## Finding the biaxial strain in the (0001) plane at which AlGa7N8 (P3m1) has the density we want

The goal is a density of 5.732 g/cm³ for AlGa7N8 (P3m1), within 0.020 g/cm³. We look for the biaxial strain in the (0001) plane that gives it. The runs use MACE-MPA-0 in MACE. The catch is that runs exist for -2, -1, 0, +1 and +2 % and for nothing in between.

The first run is at 0 %. It gives 5.631 g/cm³.

Right now we are too low. From physics, stretching a crystal usually lowers its density. So the next run should use -1 %. That run gives 5.726 g/cm³. That result falls inside the tolerance. The search ends here, with two runs in total.